Elastic constant C13 among crystals that contain lithium

The aim is to find, among 12 crystals that contain lithium, one with an elastic constant C13 of 10.7 GPa within 1.0 GPa. Candidates are calculated one after the other with PET-MAD-S 1.6 in UPET. For each candidate, the mean nearest-neighbour distance from earlier calculations is given in the table.

| candidate | mean nearest-neighbour distance (Å) |
|---|---|
| Li2GeN2 (I4/mmm) | 1.8450 |
| LiAg4Sb2 (R-3m) | 2.8480 |
| Li4AuF5 (R-3m) | 2.0621 |
| Cs2LiAlI6 (P4/mmm) | 3.0340 |
| KLi2BN2 (I4/mmm) | 1.8557 |
| LiLaGa3 (I-4m2) | 2.6820 |
| BaSrLi2H6 (P4/mmm) | 2.0899 |
| Na4LiBr5 (I4/mmm) | 2.8714 |
| Cs2LiGaI6 (P4/mmm) | 3.0600 |
| Li2ClF (P4/mmm) | 2.3010 |
| LiCu3Sn2 (P-3m1) | 2.5185 |
| LiAgCl2 (P4/mmm) | 2.7119 |

Among crystals that contain lithium, a larger mean nearest-neighbour distance has mostly gone with a lower elastic constant C13 in earlier results, and the search uses this as a guide. We start with Cs2LiGaI6, which gives 7.3 GPa. Being below the target, this calls for a smaller mean nearest-neighbour distance. Na4LiBr5, at 2.8714 Å, gives 11.0 GPa. With a result inside the tolerance, this is the crystal sought, found after two runs.